Target: a maximum zone-centre phonon frequency without LO shift of 748.5 cm⁻¹, within 20.0 cm⁻¹. The candidates are 10 crystals that contain tantalum. We run PET-OMat-S calculations in UPET 0.3.1, one crystal after another. The table below gives the known mean atomic mass of each candidate.

| candidate | structure | mean atomic mass (u) |
|---|---|---|
| Ta2MnFe | P4/mmm | 118 |
| Ta3NbO8 | Immm | 64 |
| TaNb2Cr3C6 | P-6 | 50 |
| BaMgTa2N4 | I-4m2 | 72 |
| Zr3Ta3C4 | P3m1 | 86 |
| TiTa2Nb2N5 | P-6m2 | 67 |
| TiTaAl2 | P2/m | 71 |
| Zr2TaGe6 | C222 | 89 |
| Ta4VN5 | P-6m2 | 84 |
| Ta8Nb2C5 | C2/m | 113 |

The choice is guided by earlier results for crystals that contain tantalum. They show that a higher mean atomic mass mostly comes with a lower maximum zone-centre phonon frequency without LO shift. Candidate 1 is Zr2TaGe6. It gives 247.3 cm⁻¹. This is too low. So we pick a crystal with a lower mean atomic mass: TaNb2Cr3C6, at 50 u. It gives 756.6 cm⁻¹. Result: TaNb2Cr3C6 gives 756.6 cm⁻¹, which meets the target.